Which pressure brings the lattice parameter a of Sc2CdSnO6 (P-6m2) to 3.4779 Å, within 0.0020 Å, was established by successive LDA calculations with the unnamed plane-wave code. Calculations are available only at 0, 3, 6 and 9 GPa, so the search is confined to these settings.

Starting at 9 GPa, the calculation gives 3.4583 Å. Because pressure usually shortens the lattice parameters, a result that is too low points to the side of the range where 6 GPa lies, and the run at that setting gave 3.4678 Å. Drawing a straight line through the last two points suggests a setting of about 2.8 GPa. The calculation at 3 GPa, the nearest possible value, gives 3.4781 Å. This lies within the tolerance, and the search ended there.